Finding the biaxial strain in the (0001) plane that gives Ta2Fe4O9 (P-3c1) a chosen mean nearest-neighbour distance

For Ta2Fe4O9 (P-3c1), we search for the biaxial strain in the (0001) plane that brings the mean nearest-neighbour distance to 2.0130 Å, accepting any result within 0.0010 Å. All runs use MACE-MPA-0 in MACE 0.3.16. Runs are available at -1.5, -0.75, 0, +0.75 and +1.5 % and at no other settings.

A first calculation at 0 % returns 2.0208 Å.
The value obtained so far is too high. Since stretching a crystal usually moves its atoms apart, the next run uses -1.5 %, which gives 2.0103 Å.
We next run at -0.75 %, which lies between -1.5 % and 0 %, since the target falls between their results. The outcome is 2.0153 Å.
Since -1.5 % and -0.75 % are neighbours among the available settings and the target of 2.0130 Å lies between their results, there is nothing further to try. Neither result is within the tolerance. The nearer one belongs to -0.75 %, at 2.0153 Å. Interpolating linearly between them, the target would be met at roughly -1.10 %.